## Finding the pressure that gives WMo3Se2S6 (Imm2) a wanted density

The task: find the pressure at which WMo3Se2S6 (Imm2) has a density of 6.30 g/cm³, to within 0.01 g/cm³. Each run is an r2SCAN+rVV10 calculation in VASP. Keep in mind that runs can be done at 0, 0.5, 1 and 2 GPa and nowhere in between.

Start with 0 GPa: the result is 6.06 g/cm³.

The value is too low. Since pressure raises the density, the next setting to try is 0.5 GPa, which gives 6.13 g/cm³.

Draw a straight line through the last two results: it hits the target near 1.71 GPa. The nearest setting we can use is 2 GPa, and it gives 6.30 g/cm³.

The result is within the tolerance, so no more runs are needed. The search took three runs.

The runs described above appear below in the same order as they were made.

| pressure (GPa) | density (g/cm³) |
|---|---|
| 0 | 6.06 |
| 0.5 | 6.13 |
| 2 | 6.30 |